Which of 11 crystals that contain manganese has a density of states near the Fermi level of 0.608 states/eV per atom, give or take 0.030 states/eV per atom? To answer this, we calculate the density of states near the Fermi level of one candidate after another, using PW91 in GPAW. The structures entering these calculations come from an earlier relaxation with PBE.

The following table shows the known mean atomic mass of all candidates.

```json
[
  {"candidate": "MnBO3", "structure": "R-3c", "mean atomic mass (u)": 23},
  {"candidate": "MnSi", "structure": "P2_13", "mean atomic mass (u)": 42},
  {"candidate": "MnCoNi3Pd3", "structure": "P-4m2", "mean atomic mass (u)": 76},
  {"candidate": "MnO", "structure": "rock salt", "mean atomic mass (u)": 35},
  {"candidate": "MnGaCu2Se4", "structure": "I-4", "mean atomic mass (u)": 71},
  {"candidate": "MnFeNiPd", "structure": "Pmmm", "mean atomic mass (u)": 69},
  {"candidate": "MnRh2Ge", "structure": "Heusler", "mean atomic mass (u)": 83},
  {"candidate": "MnCoPd3Pt3", "structure": "P-4m2", "mean atomic mass (u)": 127},
  {"candidate": "Mn2TeS", "structure": "R3m", "mean atomic mass (u)": 67},
  {"candidate": "MnMoCS", "structure": "P-6m2", "mean atomic mass (u)": 49},
  {"candidate": "MnCoNi3Pt3", "structure": "P-4m2", "mean atomic mass (u)": 109}
]
```

Since earlier results for crystals that contain manganese show that those with a higher mean atomic mass mostly have a higher density of states near the Fermi level, we let the mean atomic mass guide our choice.

As a first candidate we take MnBO3, which gives 0.253 states/eV per atom.

Because the value is below the target, we look for a higher mean atomic mass and take MnMoCS (49 u). Its result is 0.844 states/eV per atom.

A straight line through the last two results puts the target at a mean atomic mass of about 39 u. Of the candidates left, MnSi is closest, at 42 u. It gives 0.625 states/eV per atom.

With this result the search is over, because this crystal is the one being sought.